SnTe (rock salt): finding the biaxial strain in the (001) plane that gives the wanted volume per atom

We look for the biaxial strain in the (001) plane at which the volume per atom of SnTe (rock salt) reaches 31.5 Å³, within 0.1 Å³, and answer this with MACE-MPA-0 calculations in MACE. At present the workflow accepts just the settings -2, -1, 0, +1 and +2 %.

At 0 %, the first calculation yields 32.7 Å³.

The current value is too high, and stretching a crystal usually gives it more volume. The next run therefore uses -1 % and returns 32.1 Å³.

The last two runs define a straight line that meets the target at roughly -2.0 %. We take -2 %, the nearest available setting, and obtain 31.5 Å³.

The result matches 31.5 Å³ within the tolerance, and the search stops after three runs.

The table below lists all runs described above, in the order in which we made them.

| strain (%) | volume per atom (Å³) |
|---|---|
| 0 | 32.7 |
| -1 | 32.1 |
| -2 | 31.5 |